Among 12 crystals of three elements, I looked for one with a minimum direct gap of 0.525 eV, within 0.100 eV, calculating the minimum direct gap with LDA in GPAW for one candidate at a time. Before these calculations, the structures were relaxed with r2SCAN. For all candidates the mean atomic mass was already available, as follows:

```
candidate                   mean atomic mass (u)
Zn3CdO4 (Cm)                               46.57
SrHfO2 (R3m)                               74.53
SrCa2P2 (P-3m1)                            45.94
Ga2HgSe4 (I-4)                             93.70
Al4As3P (Cm)                               45.46
CsClO4 (F-43m)                             38.73
CsPbBr3 (cubic perovskite)                115.96
Zr3TiO8 (Amm2)                             37.46
MgSnS3 (Cm)                                47.84
Al3InO6 (Pm)                               29.18
InAlSb2 (P3m1)                             96.33
Na3VSe4 (I-43m)                            54.47
```

Earlier results for crystals of three elements show that those with a higher mean atomic mass mostly have a smaller minimum direct gap. I used this to guide the choice of candidates. Starting with Al3InO6, I obtained a minimum direct gap of 1.926 eV. That is too high, so I took a crystal with a higher mean atomic mass next: Na3VSe4, with a mean atomic mass of 54.47 u. It gave 0.531 eV. This is the crystal I was looking for, so the search ends here.